This search looks for the pressure at which LiAgSb2F12 (R-3m) has a change in volume per atom of -8.808 %, within 0.800 %. Each run uses PBEsol in VASP. Runs are available only at 2.5, 5, 7.5 and 10 GPa.

The first run, at 5 GPa, gives -10.483 %. This lies below the target. A single run cannot show the trend, so the next run is at 10 GPa. The result is -16.177 %. The last two runs, joined by a straight line, point to about 3.5 GPa. The next run is at 2.5 GPa, the nearest setting. It gives -6.335 %. The search ends without a match. The target of -8.808 % falls between the results for 2.5 GPa and 5 GPa. These are adjacent settings. Neither is within the tolerance. 5 GPa comes closest, at -10.483 %. Interpolating linearly gives about 4.0 GPa.

The table below lists all runs described above, in the order in which they were made.

```
pressure (GPa)  change in volume (%)
5                            -10.483
10                           -16.177
2.5                           -6.335
```